Matching a target minimum direct gap within a set of sheets that contain selenium

Our target is a minimum direct gap of 1.468 eV, within 0.040 eV, among 11 sheets that contain selenium. Candidates are calculated one at a time with optB88-vdW in CP2K 2026.2.

Each candidate's mean nearest-neighbour distance is already available from earlier calculations, and we list these values here.

```json
[
  {"candidate": "W2TeSe3", "form": "single layer", "mean nearest-neighbour distance (Å)": 2.592},
  {"candidate": "GaSe", "form": "single layer", "mean nearest-neighbour distance (Å)": 2.498},
  {"candidate": "W2Se3S", "form": "2 layers", "mean nearest-neighbour distance (Å)": 2.494},
  {"candidate": "BiSb3Se6", "form": "single layer", "mean nearest-neighbour distance (Å)": 2.856},
  {"candidate": "Ge2SeS", "form": "2 layers", "mean nearest-neighbour distance (Å)": 2.515},
  {"candidate": "PtSe2", "form": "2 layers", "mean nearest-neighbour distance (Å)": 2.546},
  {"candidate": "BiSbTeSe2", "form": "3 layers", "mean nearest-neighbour distance (Å)": 2.968},
  {"candidate": "Ge5Sn3Se5S3", "form": "single layer", "mean nearest-neighbour distance (Å)": 2.594},
  {"candidate": "Sb2Se3", "form": "parallel, Se over Sb", "mean nearest-neighbour distance (Å)": 2.882},
  {"candidate": "Hf3Te2Se3S", "form": "single layer", "mean nearest-neighbour distance (Å)": 2.682},
  {"candidate": "ZrSe2", "form": "single layer", "mean nearest-neighbour distance (Å)": 2.712}
]
```

In earlier results for sheets that contain selenium, candidates with a larger mean nearest-neighbour distance mostly had a smaller minimum direct gap, so we let the mean nearest-neighbour distance steer the search. For PtSe2, the first candidate, we obtain 0.953 eV. To bring the result up, we pick a crystal with a smaller mean nearest-neighbour distance, namely W2Se3S (2.494 Å), and obtain 1.472 eV. This is within the tolerance of the target value, so this crystal is the one we were looking for, found after two runs.